**Targeting a specified lattice parameter c in ZrMo3N4 (P-3m1) through control of pressure**

The question addressed is which pressure brings the lattice parameter c of ZrMo3N4 (P-3m1) to 11.443 Å, within 0.005 Å. Answers are obtained from r2SCAN calculations carried out in the unnamed code. Within this study, a crystal can be evaluated at 0, 3, 6, 9 and 12 GPa only.

At 6 GPa, the initial calculation yields 11.463 Å. So far the value is too high. It is known that pressure usually shortens the lattice parameters. The search therefore moves to 12 GPa, and the result is 11.421 Å. According to a linear estimate based on the last two runs, the target should be met at about 8.9 GPa. At 9 GPa, the nearest setting that can be used, the result is 11.442 Å. This is within the tolerance around the target, and no further runs are needed. The search required three runs in total.

The following table summarises all runs in the sequence in which they were performed.

| pressure (GPa) | c (Å) |
|---|---|
| 6 | 11.463 |
| 12 | 11.421 |
| 9 | 11.442 |